Adjusting biaxial strain in the (001) plane to reach a target mean nearest-neighbour distance in SrPt2As2 (P4/nmm)

This search looks for the biaxial strain in the (001) plane that brings the mean nearest-neighbour distance of SrPt2As2 (P4/nmm) to 2.6710 Å within 0.0020 Å. All runs use PBEsol in VASP 6.6.1. Runs are possible only at the following settings: -3, -1.5, 0, +1.5 and +3 %.

The search begins at -3 %, which gives 2.6549 Å.

So far the result is too low. It is known that stretching a crystal usually moves its atoms apart. Following this, the search moves to 0 % and obtains 2.6746 Å.

Since -3 % and 0 % bracket the target, -1.5 % is tried next and gives 2.6658 Å.

At this point the search stops with no setting inside the tolerance. For the neighbours -1.5 % and 0 % the results enclose 2.6710 Å, and the nearer one is 0 %, with 2.6746 Å. Drawing a straight line between the two results gives about -0.6 % for the target.